## Finding the biaxial strain in the (111) plane for a set strain normal to the plane in CaS (rock salt)

The task is to find the biaxial strain in the (111) plane that brings the strain normal to the plane of CaS (rock salt) to 0.55 %, within 0.10 %. Each run uses LDA in VASP. Only the settings -1.6, -0.8, +0.8 and +1.6 % are available for this search.

At −1.6 %, the first calculation gives 1.23 %. So far the result is too high, and a crystal that is stretched in a plane usually gets thinner across it. The next run therefore uses −0.8 % and yields 0.61 %. The run at −0.8 % meets the target of 0.55 % with 0.61 %, after two runs in all.